This section searches for the biaxial strain in the (0001) plane that brings the strain normal to the plane of GaN (wurtzite) to 0.39 %, to within 0.07 %, using PBEsol calculations in VASP 6.6.1. Only the settings -1.5, -0.75, +0.75 and +1.5 % are available for runs.

The result of the first run, at −1.5 %, is 0.72 %.

Here the value is too high, and a crystal that is stretched in a plane usually gets thinner across it. This points to +0.75 % as the next setting, which yields −0.36 %.

A linear estimate from the last two results places the target near −0.81 %, so the next run is at −0.75 %, the closest setting. It gives 0.36 %.

Since this falls within the tolerance, the search is complete after three runs.